### Crystals that contain zinc: a search on effective hole mass

There are 11 crystals that contain zinc to choose from. We want one whose effective hole mass is 1.028 mₑ, to within 0.040 mₑ. The effective hole mass is calculated for each candidate in turn, with VASP at the PBEsol level. The table below shows the band gap for each candidate. These values come from earlier calculations.

| candidate | structure | band gap (eV) |
|---|---|---|
| Mg7ZnO8 | P2/m | 3.749 |
| ZnSiSbAs | I2_12_12_1 | 0.295 |
| Mg2Zn2Te3Se | Pm | 0.748 |
| KZnSb | P-6m2 | 0.480 |
| ZnS | zinc blende | 2.087 |
| MgZn4CdO6 | R3 | 0.830 |
| CaZn3O4 | R3m | 0.973 |
| Mg2Zn5O7 | R3m | 0.931 |
| Zn3Sn2O5 | Imm2 | 1.455 |
| Zn8TeSeS6 | Cm | 0.857 |
| MgSc4ZnO8 | F-43m | 3.537 |

Among crystals that contain zinc, a larger band gap mostly goes with a larger effective hole mass. This comes from earlier results. It helps us pick the next candidate. For Mg2Zn2Te3Se, the first candidate, we get 0.280 mₑ. Since the value is too low, we look for a larger band gap. Zn3Sn2O5 has 1.455 eV. It gives 0.917 mₑ. Below target. The next choice is ZnS, with a larger band gap of 2.087 eV. Its result is 0.354 mₑ. Against expectation, ZnS lands further from the target. Other factors besides the band gap play a role. Since the value is too low, we look for a larger band gap. MgSc4ZnO8 has 3.537 eV. It gives 1.054 mₑ. This is the crystal the search was after. It took four runs to find it.